The aim is to find, among 11 crystals that contain tungsten, one with a refractive index of 1.70, within a tolerance of 0.03. The calculations use PBEsol in the unnamed plane-wave code and are done one candidate at a time.

The band gap of each candidate is known from earlier calculations and is listed below.

```
candidate         band gap (eV)
Na4WMoO8 (F-43m)            4.5
BaWO4 (I4_1/a)              4.7
Na2WO4 (spinel)             5.0
BaWS4 (I4_1/a)              1.4
WSnO5 (Pmc2_1)              1.3
Ca2ZnWO6 (I4/m)             3.0
Ba2ZnWO6 (Fm-3m)            3.0
Sr2ZnWO6 (I4/m)             3.0
WTeO6 (R-3)                 1.9
ScInW2O8 (P-3m1)            3.2
WMoSn2O10 (Pm)              1.2
```

Among crystals that contain tungsten, a larger band gap has mostly gone with a lower refractive index in earlier results. We use this to pick the next candidate.

The first candidate is WMoSn2O10, whose refractive index comes out at 1.98. The value is too high, which points to a larger band gap. The next choice, Ca2ZnWO6 at 3.0 eV, yields 2.23. The result for Ca2ZnWO6 moved away from the target, against the rule of thumb, so the band gap is not all that counts. The search continues. Since the result exceeds the target, the next choice is BaWO4, whose band gap of 4.7 eV is larger. It yields 1.88. Since the result exceeds the target, the next choice is Na2WO4, whose band gap of 5.0 eV is larger. It yields 1.69. This crystal is the one the search was for. It took four runs to find it.